The search concerns 9 crystals of four elements. The aim is to find one with a maximum zone-centre phonon frequency without LO shift of 451 cm⁻¹ ± 20 cm⁻¹, calculating the candidates one at a time with PET-OMat-S in UPET. The candidates and their known mean atomic masses are listed here.

| candidate | structure | mean atomic mass (u) |
|---|---|---|
| Mg2NbBiN4 | I-4m2 | 50.8 |
| K6HS2Cl | C2 | 33.5 |
| Mg2WGeO6 | R3 | 40.1 |
| K4SrSe2I2 | P4/mmm | 72.9 |
| HfV3Si3Ge | Pm | 61.0 |
| MnCo2CuGe2 | P-3m1 | 63.6 |
| ZnPb2SeS2 | P-3m1 | 103.8 |
| ZrHfGe2O8 | P422 | 45.2 |
| Cd4Hg2SeS5 | P3m1 | 90.8 |

In earlier results for crystals of four elements, the mean atomic mass and the maximum zone-centre phonon frequency without LO shift mostly move in opposite directions: a higher mean atomic mass comes with a lower maximum zone-centre phonon frequency without LO shift. The search uses this.

The first candidate is ZnPb2SeS2. Its maximum zone-centre phonon frequency without LO shift comes out as 231 cm⁻¹. Since the value is too low, the search moves to a lower mean atomic mass. K4SrSe2I2, with 72.9 u, gives 200 cm⁻¹. The rule of thumb fails for K4SrSe2I2, whose result moved away from the target. The mean atomic mass is therefore only a partial guide, and the search continues. A value below the target calls for a lower mean atomic mass. The choice is ZrHfGe2O8, whose mean atomic mass is 45.2 u, and its result is 762 cm⁻¹. A straight line through the two most recent points reaches the target at a mean atomic mass of roughly 60.5 u. The nearest candidate left is HfV3Si3Ge, at 61.0 u, and its result is 461 cm⁻¹. This crystal fulfils the condition. The search ends after four runs.